Which of these 15 crystals that contain potassium has a minimum direct gap of 5.683 eV, within 0.200 eV? We calculate the minimum direct gap one candidate at a time with WC in Quantum ESPRESSO. All geometries come from an earlier relaxation with r2SCAN. For guidance we have the mean atomic mass of all candidates, as follows:

| candidate | structure | mean atomic mass (u) |
|---|---|---|
| KScZr2O6 | Amm2 | 36 |
| K2NbSbO6 | Amm2 | 39 |
| KLaHf2O6 | Amm2 | 63 |
| K3SeO4F | I4/mcm | 31 |
| KHf2BiO6 | Amm2 | 70 |
| K2HBrO | P2_1/m | 35 |
| KLaHf2O6 | Fm-3m | 63 |
| KScSn2O6 | Amm2 | 42 |
| KAlC2O6 | R-3 | 19 |
| KBe2BO3F2 | R32 | 17 |
| KTaO3 | cubic perovskite | 54 |
| KAlMo2O8 | P-3m1 | 32 |
| KLaSiS4 | P2_1/m | 48 |
| K2Zn6O7 | P4_2/mnm | 39 |
| KBe2BCl2O3 | R32 | 21 |

We lean on earlier results for crystals that contain potassium, in which a higher mean atomic mass mostly goes together with a smaller minimum direct gap.

The first candidate is K2HBrO, and it gives 3.642 eV.

Too low. Going to a lower mean atomic mass, we tried KBe2BO3F2 (17 u) and got 6.382 eV.

From the last two points, a straight line suggests a mean atomic mass of about 22 u. We picked KBe2BCl2O3, the closest remaining candidate at 21 u, and got 5.742 eV.

The target of 5.683 eV is met by KBe2BCl2O3, at 5.742 eV, and we stop there after three runs.